This search addresses the pressure at which Li2AuGe (F-43m) attains a mean nearest-neighbour distance of 2.670 Å (tolerance 0.003 Å), using SIESTA at the PBE level. Calculations were restricted to 0, 1.5, 3 and 4.5 GPa.

An initial run at 0 GPa yields 2.713 Å. The current value was too high. Given that pressure usually brings the atoms closer together, a run at 1.5 GPa was carried out, and 2.694 Å was found. A straight line through the last two runs reaches the target at about 3.4 GPa. The nearest available setting, 3 GPa, gives 2.677 Å. The last step went in the right direction but not far enough, so 4.5 GPa is tried next, giving 2.660 Å. No setting meets the tolerance. The neighbouring settings 3 GPa and 4.5 GPa give results either side of the target of 2.670 Å, but neither lies close enough. The nearer is 3 GPa, with 2.677 Å, and a straight line between the two results reaches 2.670 Å at about 3.6 GPa.